Finding the thickness of a film with (010) faces that gives Ni2Pd3PtSi3 (Amm2) a target density of states near the Fermi level

For Ni2Pd3PtSi3 (Amm2) we ask which thickness of a film with (010) faces gives a density of states near the Fermi level of 0.26 states/eV per atom within 0.01 states/eV per atom. The answer comes from a series of PBEsol calculations carried out in the unnamed code. We can only run the calculation at the following settings: 5.3, 10.6, 15.8 and 21.1 Å.

We begin with 5.3 Å, which gives 0.35 states/eV per atom.

The first run used a setting at one end of the range, and its value came out too high. That leaves only settings on one side, so the next run uses 10.6 Å, which gives 0.32 states/eV per atom.

We moved in the right direction, just not far enough. The next run, at 15.8 Å, gives 0.29 states/eV per atom.

The last step went the right way but not far enough, so we go further, to 21.1 Å. This gives 0.26 states/eV per atom.

With this, we are within the tolerance of the target, and no further runs are needed.

The table below lists every run described above, in the order in which it was made.

```
thickness (Å)  DOS within 0.2 eV of the Fermi level (states/eV per atom)
5.3                                                                 0.35
10.6                                                                0.32
15.8                                                                0.29
21.1                                                                0.26
```